The task: find, among 12 crystals of four elements, one with an effective hole mass of 0.52 mₑ, to within 0.05 mₑ. Each candidate is calculated separately with LDA in CP2K 2026.2. From earlier calculations, the band gap of each candidate is known:

| candidate | structure | band gap (eV) |
|---|---|---|
| InTlB2O6 | R-3 | 1.66 |
| ZnCdBr2Cl2 | Cm | 2.87 |
| MgZn4CdS6 | R3m | 1.52 |
| Zn3CdSeS3 | P3m1 | 1.24 |
| MgSn2PbO4 | I4mm | 1.58 |
| MgCdSnO3 | Pmm2 | 0.49 |
| Mg6CdTe5Se2 | R3m | 1.20 |
| YAlCO | P6_3mc | 1.32 |
| YAl2InN4 | P3m1 | 1.44 |
| Pb4TeSeS2 | P3m1 | 0.69 |
| Y2VPO8 | I-4m2 | 3.02 |
| MgSiAsP | I2_12_12_1 | 1.30 |

Earlier results for crystals of four elements show that a larger band gap mostly goes with a larger effective hole mass. This guides the choice.

We calculate MgSn2PbO4 first. It gives 1.35 mₑ.

Above the target. Next candidate: Mg6CdTe5Se2, with a smaller band gap of 1.20 eV. Result: 0.35 mₑ.

A straight line through the last two results puts the target at a band gap of about 1.26 eV. Of the remaining candidates, Zn3CdSeS3 comes nearest (1.24 eV). It gives 0.31 mₑ.

For Zn3CdSeS3, the value moved the wrong way. The band gap alone does not decide the result. We continue. Since the result is too low, we choose a crystal with a larger band gap. This is YAl2InN4, at 1.44 eV. Its result is 0.49 mₑ.

The result is within the tolerance of the target. We have found the crystal.